The task is to identify which of 11 crystals of space group Pmn2_1 that contain sulfur has a band gap of 0.81 eV, within 0.08 eV. The band gap is calculated with GLLB-SC in GPAW 26.7.0, one candidate at a time. The crystal structures used in these calculations had previously been relaxed with PBEsol. Known values of the mean atomic mass are listed for each candidate in the table below.

```
candidate	mean atomic mass (u)
AlCd2AgS4	60.99
GePbSeS	97.72
FeSeS	55.63
ZnCu2SiS4	43.60
ZnHgS2	82.52
CdPbS2	95.93
MgZn3S4	43.59
CdHgS2	94.28
Zn2SeS	60.45
LiGaS2	35.20
Ga2SeS	62.62
```

Since earlier results for crystals of space group Pmn2_1 that contain sulfur show a smaller band gap mostly where the mean atomic mass is higher, the candidates are chosen with this in view.

ZnCu2SiS4 is calculated first. Its band gap is 2.97 eV. As the result exceeds the target, the next candidate should have a higher mean atomic mass. CdHgS2, at 94.28 u, is chosen and yields 1.12 eV. Since the result is too high, the search moves to a higher mean atomic mass. The candidate GePbSeS, whose mean atomic mass is 97.72 u, gives 0.83 eV. This result matches the target within the tolerance, so the crystal is the one being looked for. The search required three runs.